For Ru3Mo3P2 (Pm), I look for the pressure that brings the lattice parameter a to 5.0170 Å, with a tolerance of 0.0030 Å. Each run is a PBEsol calculation in VASP 6.6.1. For this question, I am limited to 0, 2, 4 and 6 GPa.

I begin at 0 GPa, which gives 5.0615 Å. My result is too high at this point. Since pressure usually shortens the lattice parameters, the next setting should be 2 GPa. It gives 5.0403 Å. From the last two runs, a straight line suggests about 4.2 GPa. I take 4 GPa, the nearest available setting, which gives 5.0184 Å. This result lies within the tolerance of the target value, so no further run is needed.